The search covers 13 crystals that contain selenium, looking for a band gap of 0.30 eV give or take 0.04 eV. Each candidate is calculated in turn, with GLLB-SC in GPAW 26.7.0. Relaxation of the structures was done first, with PBE+D3(BJ). The candidates, with their known mean atomic mass:

| candidate | mean atomic mass (u) |
|---|---|
| W2SeS3 (Pm) | 90 |
| WMoSe4 (C2/m) | 99 |
| Ga2TeSe (P-6m2) | 87 |
| W4Se3S5 (P3m1) | 94 |
| W4SeS7 (Pm) | 87 |
| Mo2SeS3 (P-3m1) | 61 |
| Bi2Te2Se (R-3m) | 150 |
| TeSeO6 (C2) | 38 |
| Ga4TeSe2S (P2/m) | 75 |
| In2SeS (P-6m2) | 85 |
| W3MoTe3Se5 (Pm) | 119 |
| Sn4Se3S5 (Pm) | 73 |
| NbSe2Br2 (P-1) | 82 |

Earlier results for crystals that contain selenium show that those with a higher mean atomic mass mostly have a smaller band gap. This guides the choice here, though the rule is drawn from crystals that contain selenium only.

1. For W2SeS3, the first candidate, the band gap is 1.35 eV.
2. Above the target, so the search moves to a higher mean atomic mass. W3MoTe3Se5, with 119 u, gives 1.07 eV.
3. That is too high, so next comes a crystal with a higher mean atomic mass: Bi2Te2Se, at 150 u. It gives 0.32 eV.

This is the crystal that was looked for, so the search ends here.